### Adjustment of number of layers to reach a target minimum direct gap in GaTe (R3m)

The aim is to determine at which number of layers the minimum direct gap of GaTe (R3m) reaches 1.795 eV, within 0.050 eV. This is addressed with calculations at the LDA level in VASP. Prior to these calculations, the structures had been relaxed with PBE+D3(BJ). Calculations are available only at 1, 2, 3 and 4 layers.

Starting at 4 layers, the calculation gives 0.718 eV. A value that is too low at the very edge of the range leaves only one direction open. Accordingly, 2 layers is tried next, with a result of 1.162 eV.

The last step moved the value in the right direction but not far enough. The next run is at 1 layer, further along, and gives 1.809 eV. The result meets the target of 1.795 eV within the tolerance, so the search stops after three runs.